The aim is to determine at which strain along [110] under uniaxial stress the band gap of Hf4Zn3SnO12 (Im-3) reaches 3.450 eV, within 0.008 eV. This is addressed with calculations at the LDA level in SIESTA 5.4.2. All calculations used structures that had previously been relaxed with PBEsol. Calculations are available only at 0, +0.8, +1.6 and +2.4 %.

A first calculation at 0 % yields 3.605 eV. A value that is too high at the very edge of the range leaves only one direction open. Accordingly, +0.8 % is tried next, with a result of 3.554 eV.

A straight line through the two most recent results suggests the target near +2.43 %. The closest available setting is at +2.4 %, and there the value is 3.448 eV. The value is thus close enough to the target of 3.450 eV, and the search concludes.